Status of the search among crystals of space group Cm that contain sulfur for a wanted maximum zone-centre phonon frequency without LO shift

I have 12 crystals of space group Cm that contain sulfur to choose from, and I want one with a maximum zone-centre phonon frequency without LO shift of 443.93 cm⁻¹ within 4.00 cm⁻¹. I compute the maximum zone-centre phonon frequency without LO shift for one candidate at a time, with Stillinger-Weber in LAMMPS.

For each candidate, the bulk modulus from earlier calculations is listed below.

| candidate | bulk modulus (GPa) |
|---|---|
| Zn2HgSeS2 | 74.7 |
| ZnCd2Hg2S5 | 65.6 |
| Cd3HgTeS3 | 56.7 |
| Zn3Hg5Se4S4 | 68.6 |
| Zn4TeS3 | 86.0 |
| Cd3Hg2Te3S2 | 49.6 |
| ZnCdHg4S6 | 67.3 |
| Zn4Te2SeS | 81.5 |
| Hg2SeS | 59.4 |
| ZnHg2SeS2 | 66.0 |
| Zn6Te5S | 66.9 |
| Zn2CdSe2S | 70.1 |

Earlier results for crystals of space group Cm that contain sulfur indicate that the maximum zone-centre phonon frequency without LO shift tends to be higher when the bulk modulus is higher, so I chose candidates with this in mind. The first calculation, for Cd3Hg2Te3S2, gives 343.51 cm⁻¹. The value is too low. So the next pick is Zn2HgSeS2, whose bulk modulus is higher, at 74.7 GPa. It gives 444.67 cm⁻¹. I therefore ended the search here, since this is the crystal I set out to find.